# Data on PtSiSnC (R3m): pressure and the resulting mean nearest-neighbour distance

The aim is to find the pressure at which the mean nearest-neighbour distance of PtSiSnC (R3m) reaches 2.0166 Å, to within 0.0030 Å. The mean nearest-neighbour distance is calculated with LDA in GPAW. Calculations are available only at the following settings: 0, 4, 8 and 16 GPa.

At 0 GPa, the first run yields 2.0751 Å. Because pressure usually brings the atoms closer together, a value that is too high points the search towards 4 GPa, where the result is 2.0585 Å.

A linear estimate from the last two runs puts the target at about 14.1 GPa. The closest setting available is 16 GPa, and it gives 2.0176 Å. The result agrees with the target of 2.0166 Å within the tolerance, so the search stops here.

The complete record of these runs follows, arranged in the order in which they were performed.

```
pressure (GPa),mean nearest-neighbour distance (Å)
0,2.0751
4,2.0585
16,2.0176
```